Tuning WO3 (P6/mmm) to a set band gap through the biaxial strain in the (11-20) plane

The band gap of WO3 (P6/mmm) depends on the biaxial strain in the (11-20) plane. Which biaxial strain in the (11-20) plane gives 1.798 eV, within 0.010 eV? DD-RSH-CAM calculations in VASP are used to find out. The calculations use structures relaxed beforehand with HSE06. Runs are available only at -1, 0, +1 and +2 %.

At 0 %, the first run gives 1.962 eV.

This is above the target. To find the direction, a second run is made at +2 %. It gives 1.802 eV. That is close enough to 1.798 eV. Search done after two runs.